Which strain along [1-100] under uniaxial stress puts the mean nearest-neighbour distance of Co5Pd (R32) where I want it

Target for Co5Pd (R32): a mean nearest-neighbour distance of 2.471 Å, within 0.002 Å. I change the strain along [1-100] under uniaxial stress and calculate each setting with PBEsol in VASP. My runs have to be done at one of -3, -2, -1 and 0 %.

Starting at -2 %, I get 2.450 Å. Result is too low. From physics, stretching a crystal usually moves its atoms apart. Next I ran -1 %, and it gave 2.470 Å. That matches 2.471 Å within tolerance. Done.